Share of S replaced by Te required for a target lattice parameter a in SiS2 (Ibam)

The share of S replaced by Te that brings the lattice parameter a of SiS2 (Ibam) to 6.83 Å ± 0.07 Å is sought, using r2SCAN+D4 in VASP 6.6.1. Permitted settings for the runs are 0, 25, 50, 75 and 100 %. Intermediate values are not available.

Run 1 is at 25 %: 5.64 Å. The value is below target. To find the direction, the next run is at 0 %: 5.52 Å. Wrong direction. A run at 50 %, on the other side, gives 5.99 Å.

Continuing in the same direction to 75 % gives 6.48 Å. From a straight line through the last two points, the target lies near 93 %. At 100 %, the nearest setting, the result is 6.83 Å. This is close enough to 6.83 Å. The search is complete.